## Searching crystals of four elements for a target formation energy

Which of 15 crystals of four elements reaches a formation energy of -0.6309 eV/atom, within 0.1000 eV/atom? We answer this with PBE in CP2K 2026.2, calculating one candidate at a time.

The mean atomic mass is available in advance for every candidate and appears in the table below.

| candidate | mean atomic mass (u) |
|---|---|
| YGa2InN4 (P-42m) | 50 |
| InCo2CuO4 (C2/m) | 45 |
| HfTi2VSi4 (Pmm2) | 55 |
| CdHg3Te2S2 (P4/mmm) | 129 |
| LaTiNO2 (Pmma) | 47 |
| CaLa2TiO6 (P2_1/c) | 46 |
| Ca3NbBiO7 (I4mm) | 45 |
| TiVSiGe (Cm) | 50 |
| YAl2BiO6 (I-42m) | 45 |
| SnSb2P2I2 (R3m) | 97 |
| ScCuSi2O6 (C2/c) | 26 |
| Sr3Zr2SnO9 (P4/mmm) | 47 |
| CaPb3Se2S2 (R-3m) | 110 |
| ZrTi2WO8 (Pmmm) | 42 |
| Na2TaAsO6 (R-3) | 40 |

Among crystals of four elements, a higher mean atomic mass mostly goes with a higher formation energy, according to earlier results. The search uses this to pick candidates. LaTiNO2 comes first and gives a formation energy of -2.6579 eV/atom. That is too low, so the next candidate has a higher mean atomic mass: CaPb3Se2S2, at 110 u. It gives -0.9057 eV/atom. A linear estimate through the last two results gives a mean atomic mass of about 120 u for the target. CdHg3Te2S2, at 129 u, comes closest among those left and yields -0.0376 eV/atom. After three runs, the search stops with no crystal found. The results and the search rule place the mean atomic mass of the wanted crystal between 110 u and 129 u. No untried candidate lies in this interval. The nearest value comes from CaPb3Se2S2, with -0.9057 eV/atom.